Among 11 crystals that contain tungsten, we want the one whose formation energy lies within 0.020 eV/atom of -0.282 eV/atom. We calculate the formation energy for one candidate at a time with PET-OMat-S+D3(BJ), using UPET.

The table below lists the mean nearest-neighbour distance of each candidate, taken from earlier calculations.

| candidate | mean nearest-neighbour distance (Å) |
|---|---|
| WTeSe (P-6m2) | 2.63 |
| W2TeSe3 (P-3m1) | 2.57 |
| WMoTe2Se2 (P-6m2) | 2.63 |
| W4TeSe7 (Cm) | 2.55 |
| WMoTe4 (P-6m2) | 2.72 |
| W2Mo2Te3Se5 (P3m1) | 2.58 |
| WTeSe (R3m) | 2.61 |
| WMo2Se6 (Cm) | 2.53 |
| WMoSe4 (P-6m2) | 2.53 |
| W2MoSeS5 (Cm) | 2.41 |
| WMoS4 (P-6m2) | 2.40 |

Among crystals that contain tungsten, a larger mean nearest-neighbour distance has mostly gone with a higher formation energy in earlier results, and this guides which candidate to try next.

The first candidate is WMo2Se6, and its formation energy comes out at -0.641 eV/atom.

Since the value is too low, the next choice is WTeSe (P-6m2), whose mean nearest-neighbour distance of 2.63 Å is larger. It yields -0.291 eV/atom.

This crystal falls within the tolerance of the target, so the search ends with it.